The aim is to find, among 10 crystals that contain boron, one with a Young's modulus of 139 GPa, to within 8 GPa. Candidates are calculated one after another with PET-MAD-S 1.6, using UPET 0.3.1. From previous calculations, the formation energies of the candidates are:

| candidate | formation energy (eV/atom) |
|---|---|
| Al3B2As3P2 (R3m) | -0.260 |
| ScZn3B (Pm-3m) | 0.142 |
| ZrAlB4 (Pmmm) | -0.488 |
| AlGaB2N4 (P1) | -0.969 |
| B5As3N2 (Imm2) | -0.036 |
| AlGa2BAs4 (Pm) | -0.292 |
| Ga4B2Sb5P (P1) | -0.002 |
| Al2InBAs4 (R3m) | -0.220 |
| Sc4AlGa2BN8 (P1) | -1.290 |
| In2BSb2As (Imm2) | 0.098 |

The choice is guided by a trend seen earlier for crystals that contain boron. Those with a higher formation energy mostly show a lower Young's modulus.

For ZrAlB4, the first candidate, the result is 267 GPa. That is above the target, so the next candidate has a higher formation energy: ScZn3B, at 0.142 eV/atom. It gives 21 GPa. Through the last two results a straight line suggests a formation energy near -0.160 eV/atom. Al2InBAs4, at -0.220 eV/atom, is the nearest of the remaining candidates and gives 97 GPa. A linear estimate through the last two points gives a formation energy of about -0.420 eV/atom. The remaining crystal closest to that is AlGa2BAs4, at -0.292 eV/atom. It comes out at 130 GPa. The runs are finished, with no crystal reaching the target. The search rule and the results collected so far suggest a formation energy between -0.488 eV/atom and -0.292 eV/atom. Among the candidates not yet tried, none falls between these two values. The best result came from AlGa2BAs4, at 130 GPa.